Among 14 crystals that contain sulfur, we look for a band gap of 3.04 eV. Anything within 0.10 eV will do. The band gap comes from HSE06@PBE calculations in GPAW 26.7.0, done for one candidate after another. All structures had already been relaxed with r2SCAN. The calculations here used those structures.

The mean atomic mass needs no new calculation. Here are the known values for all candidates.

| candidate | structure | mean atomic mass (u) |
|---|---|---|
| Na2SrSiS4 | P-42c | 36.24 |
| BaCdSO | Cmcm | 74.45 |
| BaMoS4 | I4_1/a | 60.25 |
| AlAgS2 | I-42d | 49.74 |
| Cd2HgTe2S | Imm2 | 118.78 |
| Zn2BeHg3S6 | Cm | 77.83 |
| Pb6TeSe3S2 | Cm | 139.32 |
| Zn4CdSeS4 | Cm | 58.11 |
| Tl3AsSeS2 | Cm | 118.74 |
| SiGeS4 | I-4 | 38.16 |
| Pb2SeS | R-3m | 131.36 |
| Li2GePbS4 | I-42m | 52.74 |
| Na6ZnS4 | P6_3mc | 30.14 |
| Cd6TeSe2S3 | Cm | 88.02 |

Among crystals that contain sulfur, a higher mean atomic mass mostly goes with a smaller band gap. This guides our choice. The first candidate is Na6ZnS4. Its band gap comes out at 3.22 eV. Too high, so the next pick has a higher mean atomic mass. That is Na2SrSiS4, at 36.24 u, and it comes out at 3.17 eV. Above the target, so the next candidate should have a higher mean atomic mass. AlAgS2, at 49.74 u, gives 3.16 eV. Since the value exceeds the target, the next candidate should have a higher mean atomic mass. This is Li2GePbS4, at 52.74 u, which yields 3.03 eV. That is our crystal. In total we made four runs.